**Choosing from crystals that contain selenium by minimum direct gap**

The target is a minimum direct gap of 1.898 eV, within 0.090 eV, among 12 crystals that contain selenium. Each candidate's minimum direct gap is calculated in turn with LDA (VWN) in FLEUR. The structures used here were relaxed beforehand with PBE.

The candidates and their known mean atomic masses are as follows.

```
candidate	mean atomic mass (u)
MgCdSe2 (R3m)	73.66
Sc2SeO2 (I4/mmm)	40.18
LuYSe2F2 (R-3m)	76.64
BeSe (zinc blende)	43.99
Zn2SeS (P-4m2)	60.45
ZnCdSe2 (P-4m2)	83.93
Pb6SeS5 (C2/m)	123.54
PbSe (rock salt)	143.09
SrMgTeSe (R3m)	79.62
Sr3SiSe (P3m1)	73.98
Hg2Pb2Se3S (Pm)	135.57
ZnCdSeS (Pmm2)	72.21
```

Earlier results for crystals that contain selenium point to a rule that holds for most of them: a higher mean atomic mass goes with a smaller minimum direct gap. The candidates were picked on that basis.

ZnCdSe2 comes first. The calculation gives 0.430 eV.

The value is too low, so a lower mean atomic mass is needed. Sc2SeO2, at 40.18 u, gives 1.898 eV.

That meets the target of 1.898 eV, and the search stops after two runs.